Question: at which strain along [0001] under uniaxial stress does the band gap of AlInCu2O4 (R-3m) reach 0.69 eV, within 0.01 eV? Answered by calculations with PBE in VASP 6.6.1. All structures had been relaxed with PBEsol prior to the calculations. Only the following settings are open for runs: 0, +1, +2 and +3 %.

Starting at 0 %, the result is 0.78 eV. The starting setting was the end of the available range, and its value was too high. The search can move in one direction only. Next: +1 %, giving 0.70 eV. That meets the target 0.69 eV within tolerance. Search stopped after two runs.